### Which biaxial strain in the (001) plane gives WSi2 (I4/mmm) the wanted c-axis Drude plasma energy

To find the biaxial strain in the (001) plane at which WSi2 (I4/mmm) has a c-axis Drude plasma energy of 3.01 eV (within 0.02 eV), I ran r2SCAN calculations in the unnamed code. The set of possible settings is fixed: -2.25, -1.5, -0.75 and 0 %.

I started at 0 %, which gives 2.95 eV.

The opening run was at the limit of the settings and gave too low a value. All other settings are therefore on the same side, and -0.75 % came next. It returned 3.05 eV.

There is no setting between -0.75 % and 0 %, and the target of 3.01 eV sits between their results without either being within the tolerance. The closest is -0.75 %, giving 3.05 eV. A linear estimate for the target is about -0.45 %.